## ZrTiO4 (P-4m2): solving for the pressure at a given density

We want the pressure at which ZrTiO4 (P-4m2) has a density of 5.235 g/cm³, to within 0.010 g/cm³. The runs use SevenNet-0 in SevenNet. The available settings are 0, 2, 4, 6 and 8 GPa. There are no runs at any other setting.

We start at 0 GPa. That gives 5.162 g/cm³. We know that pressure raises the density. With the current value too low, that points to 4 GPa, and the run there gives 5.307 g/cm³. A straight line through the last two runs reaches the target at about 2.0 GPa. The nearest available setting is 2 GPa, which gives 5.239 g/cm³. Inside the tolerance. The search finishes after three runs.

All runs so far, in the sequence in which they were made, are collected below.

| pressure (GPa) | density (g/cm³) |
|---|---|
| 0 | 5.162 |
| 4 | 5.307 |
| 2 | 5.239 |